### Finding the biaxial strain in the (001) plane that gives GaIn2As3 (I-4m2) a chosen volume per atom

The aim is to find the biaxial strain in the (001) plane at which GaIn2As3 (I-4m2) has a volume per atom of 27.30 Å³, to within 0.05 Å³. Each trial setting is calculated with PBE using VASP. Runs are available at -2.4, -1.6, -0.8 and 0 % and at no other settings.

Starting at 0 %, we get a result of 27.62 Å³. The value obtained so far is too high. Since stretching a crystal usually gives it more volume, the next run uses −0.8 %, which gives 27.39 Å³. The change was in the right direction but too small. Going further, to −2.4 %, gives 26.92 Å³. The target is bracketed by the runs at −2.4 % and −0.8 %. A run at −1.6 %, in between, gives 27.16 Å³. We therefore have to stop without a setting that meets the target. The results for −1.6 % and −0.8 % bracket the target of 27.30 Å³, but both miss the tolerance. −0.8 % comes closest, giving 27.39 Å³. A straight line between the two results crosses the target at about −1.11 %.